**Setting the minimum direct gap of W2Te3Se (P3m1) by variation of strain along [11-20] under uniaxial stress**

The strain along [11-20] under uniaxial stress giving a minimum direct gap of 0.91 eV ± 0.01 eV for W2Te3Se (P3m1) is sought. Runs are made with PBE in FLEUR MaX-R8.1. The calculations used structures previously relaxed with rev-vdW-DF2. No settings other than -2.4, -1.2, 0, +1.2 and +2.4 % can be run.

Starting at -2.4 %, a value of 0.97 eV is found.

With the first value too high and the first setting already at the edge of the range, all remaining candidates lie on one side. The run at 0 % followed, giving 0.85 eV.

By a straight line through the two latest results, the target lies at about -1.2 %. The run at -1.2 %, nearest to it, gives 0.91 eV.

This meets the target of 0.91 eV within the tolerance. No further runs were made.